**Selecting from crystals that contain tin by minimum direct gap**

Out of 13 crystals that contain tin, one with a minimum direct gap of 1.25 eV is sought, within 0.10 eV. Each candidate is calculated in turn with r2SCAN in GPAW. The formation energy of each candidate is known from earlier calculations:

```
candidate   structure  formation energy (eV/atom)
SiGe2Sn          Pmm2                        0.09
BeAg2SnSe4      I-42m                       -0.41
ZrHfSn2O8          P2                       -2.79
HfSn2Pb3O9       Cmmm                       -1.95
SnPbB2O6          R-3                       -2.15
CsRbSnI5F        Imm2                       -1.48
Al2Sn2O7         C2/m                       -2.18
Ge2SnS3            Cm                       -0.26
ZnSn3S4          P3m1                       -0.48
ZnSnN2         P2_1/c                       -0.03
SnPb4S5          Immm                       -0.63
Sc2Sn2Se5          Cm                       -1.20
GeSn2N4        P2_1/m                        0.12
```

For crystals that contain tin, earlier results show that the minimum direct gap is mostly smaller where the formation energy is higher. This helps in choosing which candidate to try.

1. The first calculation, for Ge2SnS3, gives 0.47 eV.
2. Since the value is too low, SnPb4S5 is chosen next for its lower formation energy, -0.63 eV/atom. It gives 0.30 eV.
3. For SnPb4S5 the value went the wrong way, contrary to the rule of thumb. The formation energy alone does not decide the outcome, and the search continues. Since the value is too low, Sc2Sn2Se5 is chosen next for its lower formation energy, -1.20 eV/atom. It gives 1.24 eV.

The result meets the target value 1.25 eV. This crystal is the one sought, found after three runs.